### Density of ZrSnPb2O6 (Amm2) as a function of biaxial strain in the (100) plane

Target: density of ZrSnPb2O6 (Amm2) equal to 8.082 g/cm³ (tolerance 0.020 g/cm³). Varied: biaxial strain in the (100) plane. Method: MACE-MPA-0, MACE. No runs are provided outside the set -3, -2, -1 and 0 %.

The first run, at -3 %, gives 8.424 g/cm³. -1 % is chosen next. The value so far is too high, and stretching a crystal usually lowers its density. The run with -1 % gives 8.199 g/cm³. A linear estimate based on the last two runs gives 0.0 %. The closest available setting is 0 %. It yields 8.089 g/cm³. That lies within the tolerance, so no further runs are made.